## Finding a target volume per atom among crystals of four elements

The target is a volume per atom of 16.434 Å³, with a tolerance of 0.800 Å³, among 12 crystals of four elements. Each candidate is calculated separately with SevenNet-l3i5+D3(BJ) in SevenNet.

The following list gives the mean atomic mass of each candidate, known in advance.

```
candidate	structure	mean atomic mass (u)
Cu10Hg2Sb4S13	I-42m	66.91
BaCa3Zr4O12	P-42m	40.72
BaCaZr2O6	P4/mmm	45.59
Ca4HfSn3O12	P-1	44.35
KZr2AlO6	Amm2	34.45
BaZrAl2O6	R32	37.85
NaMn2InTe4	I-42m	94.76
GaInB2N4	P-42m	32.77
GaInAg2Te4	I-4	113.84
ZrTiPb2O6	P4mm	64.95
SiGe2Sn3N8	Pm	45.82
Ca2TaGaO6	I4/m	42.68
```

Among crystals of four elements, a higher mean atomic mass has mostly gone with a larger volume per atom in earlier results, so the next candidate is chosen accordingly.

The search begins with Ca2TaGaO6, which gives 11.696 Å³. To bring the value up, the next candidate has a higher mean atomic mass: ZrTiPb2O6 (64.95 u). The result is 13.803 Å³. A linear estimate from the last two points places the target near a mean atomic mass of 92.76 u. The nearest candidate left is NaMn2InTe4 (94.76 u), which gives 33.456 Å³. From the last two results, the linear estimate is a mean atomic mass of about 68.94 u. Among those left, Cu10Hg2Sb4S13 is nearest with 66.91 u. It gives 19.236 Å³. After four runs, the search ends without a match. Going by the results so far and the rule that guided the search, the crystal we want should have a mean atomic mass between 64.95 u and 66.91 u, but none of the untried candidates falls in that window. The closest result was that of ZrTiPb2O6, at 13.803 Å³.